The question addressed here is which of 13 crystals of space group Fm-3m reaches a band gap of 3.159 eV, allowing a deviation of 0.100 eV. Candidates were calculated singly with PBEsol in FLEUR MaX-R8.1. The crystal structures used here had previously been relaxed with r2SCAN.

The table below lists the mean atomic mass of each candidate, which is already known.

| candidate | mean atomic mass (u) |
|---|---|
| Cs2SnCl6 | 66.4 |
| Cs2AgBiCl6 | 79.5 |
| Cs2AgBiBr6 | 106.2 |
| Cs2SiF6 | 45.3 |
| Ba2AlOsSe6 | 96.6 |
| MgPb2TeO6 | 66.2 |
| Na2SnCl6 | 41.9 |
| Cs2TiCl6 | 58.5 |
| Ca2TiSnO6 | 34.3 |
| VW3 | 150.6 |
| Sr2SiGeO6 | 37.2 |
| Rb2SnCl6 | 55.8 |
| K2SnCl6 | 45.5 |

For crystals of space group Fm-3m, earlier results indicate that the band gap is mostly smaller where the mean atomic mass is higher. The choice of candidates follows this tendency.

1. For Na2SnCl6, the first candidate, the calculated band gap is 2.282 eV.
2. To raise the result, a candidate with a lower mean atomic mass is needed. Ca2TiSnO6, at 34.3 u, gives 3.192 eV.

This is the crystal that was looked for, and the search concludes after two runs.